Problem: from 11 crystals of space group I4mm, find a crystal with a Drude plasma energy of 6.908 eV (tolerance 0.070 eV). The Drude plasma energy is computed with PBE in VASP for one candidate at a time. The Fermi velocity of each candidate is known from earlier calculations and is listed below.

```
candidate,mean Fermi velocity (×10⁵ m/s)
CoCuPt,3.3
CoNiCu,3.1
TaWMo,8.0
TaNbMo,5.0
CoCuRu,2.9
SnSb,11.8
SnAs,12.7
SnP,13.0
FeCoPt,3.3
WSiGe,4.8
CoNiPt,3.1
```

For crystals of space group I4mm, earlier results indicate that a higher Fermi velocity mostly goes with a higher Drude plasma energy. The search uses this relation.

1. We start with CoCuRu, which gives 5.160 eV.
2. This is too low, so a crystal with a higher Fermi velocity is taken next: TaWMo, with 8.0 ×10⁵ m/s. It gives 6.725 eV.
3. The value is too low. Moving to a higher Fermi velocity, we calculate SnAs, whose Fermi velocity is 12.7 ×10⁵ m/s, and obtain 6.913 eV.

Its result lies within the tolerance, so this is the crystal that was looked for.